Here 13 crystals that contain gallium are searched for a minimum direct gap of 1.000 eV, within 0.200 eV. HISS runs in the unnamed code take them one after another. Structures come from an earlier relaxation with r2SCAN.

The mean atomic mass is already known for every candidate:

```json
[
  {"candidate": "GaIn2SbAs2", "structure": "I-4m2", "mean atomic mass (u)": 95.16},
  {"candidate": "Ga2CuPSe2", "structure": "I-4m2", "mean atomic mass (u)": 65.32},
  {"candidate": "Al3GaInAs5", "structure": "R3m", "mean atomic mass (u)": 64.01},
  {"candidate": "LiGaSiSe4", "structure": "I-4", "mean atomic mass (u)": 60.09},
  {"candidate": "Al3GaInP5", "structure": "R3m", "mean atomic mass (u)": 42.04},
  {"candidate": "GaInS3", "structure": "P6_3/mmc", "mean atomic mass (u)": 56.14},
  {"candidate": "Al3GaInSb5", "structure": "R3m", "mean atomic mass (u)": 87.43},
  {"candidate": "Ga6Sb5P", "structure": "Pmm2", "mean atomic mass (u)": 88.18},
  {"candidate": "Ga6AsN5", "structure": "P31m", "mean atomic mass (u)": 46.94},
  {"candidate": "Ga3Os", "structure": "P4_2/mnm", "mean atomic mass (u)": 99.85},
  {"candidate": "LiGaS2", "structure": "I-42d", "mean atomic mass (u)": 35.20},
  {"candidate": "GaInF6", "structure": "R-3", "mean atomic mass (u)": 37.32},
  {"candidate": "Al3GaInN5", "structure": "R3m", "mean atomic mass (u)": 33.55}
]
```

The choice rests on earlier results for crystals that contain gallium. There, the minimum direct gap is mostly smaller where the mean atomic mass is higher.

1. To begin, Al3GaInN5 was calculated. It gives 2.994 eV.
2. Above target, so GaInS3 is chosen for its higher mean atomic mass of 56.14 u. It yields 1.374 eV.
3. A straight line through the last two results puts the target at a mean atomic mass of about 61.36 u. Closest among those left is LiGaSiSe4 (60.09 u), which gives 4.181 eV.
4. Mean atomic mass pointed one way, but the result for LiGaSiSe4 went the other. The rule of thumb has limits. To bring the value down, the next candidate has a higher mean atomic mass: GaIn2SbAs2 (95.16 u). It returns 0.523 eV.
5. Joining the last two results by a straight line points to a mean atomic mass of roughly 90.59 u. Ga6Sb5P lies nearest with 88.18 u and yields 0.995 eV.

This is the crystal that was looked for.